### Thickness of a film with (001) faces as a control on the work function of Fe (bcc)

We ask at which thickness of a film with (001) faces the work function of Fe (bcc) reaches 4.058 eV, within 0.006 eV, and answer with PBEsol calculations in Quantum ESPRESSO 7.5. We treat the settings as a discrete list: 4.2, 7, 9.8 and 12.6 Å. A run at any value outside this list is not possible.

We begin at 9.8 Å, which gives 4.045 eV. The result is below the target. To find the direction, we run at 12.6 Å as well, and obtain 4.062 eV. This result meets the target within the tolerance, and the search ends.